Matching a wanted electron affinity within films that contain mercury

This section describes a search over 9 films that contain mercury. The target is an electron affinity of 2.885 eV, with a tolerance of 0.040 eV, and each electron affinity is computed with PBE0@PBE in GPAW 26.7.0, one candidate at a time. Before these calculations, the structures were relaxed with a different method, PBEsol. From earlier calculations, the band gap of each candidate is already known. The values are listed below.

| candidate | crystal structure | film | band gap (eV) |
|---|---|---|---|
| ZnHgSeS(11-20) | R3m | 6.1 Å | 2.9 |
| Mg2ZnHg2Te5(010) | Cm | 4.5 Å | 3.4 |
| Be2CdHgS4(11-20) | P3m1 | 3.7 Å | 4.1 |
| Zn3Hg2S5(11-20) | – | 8 Å, S at the surface | 3.1 |
| Zn3Hg2TeS4(11-20) | – | 8 Å, Te at the surface | 3.1 |
| Zn3Hg2SeS4(11-20) | – | 8 Å, Se at the surface | 3.1 |
| ZnCd3HgTe5(010) | Cm | 4.5 Å | 3.3 |
| Cd4HgTe5(100) | I-4 | 10.3 Å | 2.4 |
| Hg2P3Cl(001) | C2/c | 11.2 Å | 1.1 |

In films that contain mercury, as earlier results show, the electron affinity mostly decreases as the band gap becomes larger. This served as our guide in the search.

1. We start with Cd4HgTe5(100), which gives 3.607 eV.
2. Too high, so we move to a larger band gap. The candidate Mg2ZnHg2Te5(010) has 3.4 eV and gives 2.876 eV.

That matches the target of 2.885 eV, and the search stops after two runs.